**Target band gap of PtSnS4 (P2/m): scan over biaxial strain in the (100) plane**

We searched for the biaxial strain in the (100) plane that brought the band gap of PtSnS4 (P2/m) to 1.126 eV, within 0.010 eV, using mBJ calculations in VASP. The calculations started from crystal structures that had been relaxed with PBE+D3(BJ). Runs could be carried out only at -1, -0.5, 0, +0.5 and +1 %.

A first run was made at 0 %. It gave 1.184 eV. Because the value was too high and one run could not tell the direction, the next run was placed at +1 %. It gave 1.062 eV. Drawing a straight line through the last two results gave about +0.48 % for the target. The run at +0.5 %, the nearest possible setting, gave 1.126 eV. This met the requirement, and no further runs were made.